### Exercise: the biaxial strain in the (001) plane that gives BaCl2 (Pnma) a chosen maximum zone-centre phonon frequency without LO shift

The maximum zone-centre phonon frequency without LO shift of BaCl2 (Pnma) is to reach 213 cm⁻¹, within 1 cm⁻¹, by a suitable choice of biaxial strain in the (001) plane. Calculations with PBEsol in VASP find it. Only the settings -3.6, -2.4, -1.2 and 0 % can be used for runs.

A first run at -1.2 % yields 207 cm⁻¹. This is too low, and one run cannot show which way to go, so a second run is made at 0 %. It gives 205 cm⁻¹. Moving this way made things worse. A run at -2.4 %, on the other side, gives 210 cm⁻¹. A linear estimate gives about -3.8 %. The nearest setting that can be run is -3.6 %. It gives 213 cm⁻¹. Close enough to 213 cm⁻¹, within the tolerance. Done.